I want to find, among 10 crystals that contain tin, one with a volume per atom of 21.22 Å³ within 0.50 Å³. Each candidate is calculated separately with LDA in SIESTA 5.4.2. Below is the mean atomic mass of every candidate, known before the search.

```json
[
  {"candidate": "SnPb4Te2S3 (I4mm)", "mean atomic mass (u)": 129.89},
  {"candidate": "Sr2NbSnO6 (P4/mmm)", "mean atomic mass (u)": 48.29},
  {"candidate": "Si2Ge2Sn (Cm)", "mean atomic mass (u)": 64.03},
  {"candidate": "MoSn2 (P6_222)", "mean atomic mass (u)": 111.12},
  {"candidate": "Ni5AuSn6 (R-3)", "mean atomic mass (u)": 100.22},
  {"candidate": "ZrSnTe2Se2 (P2/m)", "mean atomic mass (u)": 103.85},
  {"candidate": "SnC (P6_3mc)", "mean atomic mass (u)": 65.36},
  {"candidate": "ScSn3As4 (Pm-3m)", "mean atomic mass (u)": 87.60},
  {"candidate": "SnPbSe2 (R-3m)", "mean atomic mass (u)": 120.96},
  {"candidate": "BaSnO2 (P4mm)", "mean atomic mass (u)": 72.01}
]
```

Among crystals that contain tin, a higher mean atomic mass has mostly gone with a larger volume per atom in earlier results, and this guides my choice.

1. I start with ZrSnTe2Se2, whose volume per atom comes out as 28.15 Å³.
2. Too high. I move to a lower mean atomic mass and choose SnC (65.36 u), which gives 15.89 Å³.
3. I draw a straight line through the last two results. It meets the target at a mean atomic mass near 82.09 u, so I take ScSn3As4, with 87.60 u, and get 22.55 Å³.
4. To bring the value down I need a lower mean atomic mass, so I calculate BaSnO2 (72.01 u) and find 17.22 Å³.

After four runs, the results and the rule that guided the search place the wanted crystal at a mean atomic mass between 72.01 u and 87.60 u. None of the candidates I have not yet tried has a mean atomic mass in that range, so the search ends without a match. The closest result I obtained was that of ScSn3As4, at 22.55 Å³.